Calculations with revTPSS in VASP are used to determine the biaxial strain in the (001) plane at which the minimum direct gap of TiSiO4 (P2) equals 3.77 eV, within 0.01 eV. Before the values were computed, the structures were relaxed with PBE. It is assumed that runs are possible at 0, +1.2, +2.4 and +3.6 % and at no other settings.

At 0 %, the calculation yields 4.01 eV. At the first setting, which lies at one end of those available, the value is too high. It follows that the next candidate is +2.4 %. This run gives 3.85 eV. A straight-line estimate from the last two runs gives approximately +3.6 %. The nearest possible setting, +3.6 %, is taken, and a value of 3.77 eV results. This is within the tolerance, and the search is ended.